### Selecting from crystals of space group P4/mmm by their Debye temperatures

The search concerns 12 crystals of space group P4/mmm, and the goal is a Debye temperature of 218.99 K, within 20.00 K. With PBE in VASP, the candidates are calculated one at a time. For every candidate the mean nearest-neighbour distance is already known from earlier calculations. The table below collects these values.

```
candidate,mean nearest-neighbour distance (Å)
YScN2,2.36
TiCrCN,2.08
TiTaC2,2.20
ScH2F,1.97
ZrVC2,2.21
Rb2Sn2O5,2.25
NbCu,2.76
TaCu,2.77
TaCo2Ru,2.64
HfSiCN,2.16
TiTaCo2,2.56
LaIn2Sn,3.35
```

Within crystals of space group P4/mmm, earlier results show the Debye temperature mostly falling as the mean nearest-neighbour distance rises, so that a larger mean nearest-neighbour distance points to a lower Debye temperature. This guides the selection.

The search starts with TiTaCo2. Its Debye temperature is 364.49 K.

The result lies above the target. The next candidate therefore has a larger mean nearest-neighbour distance, namely TaCu at 2.77 Å, and gives 275.70 K.

With the last value too high, LaIn2Sn is taken next, as its mean nearest-neighbour distance (3.35 Å) is larger. The calculation yields 205.98 K.

This crystal is the one sought, and the search ends after three runs.